Finding the biaxial strain in the (001) plane that gives GeSnO4 (Cmmm) the wanted minimum direct gap

The task is to find out at which biaxial strain in the (001) plane the minimum direct gap of GeSnO4 (Cmmm) equals 2.89 eV, within 0.03 eV, using calculations with GLLB-SC in GPAW. A different method, PBEsol, was used earlier to relax the crystal structures. One practical point before we go on: calculations can be done only at -2, -1, 0, +1 and +2 %.

Our first run is at +1 %. It gives 2.76 eV. Since the value is too low and we do not yet know which way to go, we add a run at +2 %, which gives 2.65 eV. If we draw a straight line through the last two results, it hits the target at about -0.2 %. We run the nearest available setting, 0 %, and get 2.88 eV. So the answer is 0 %, where the value is 2.88 eV. That took three runs in all.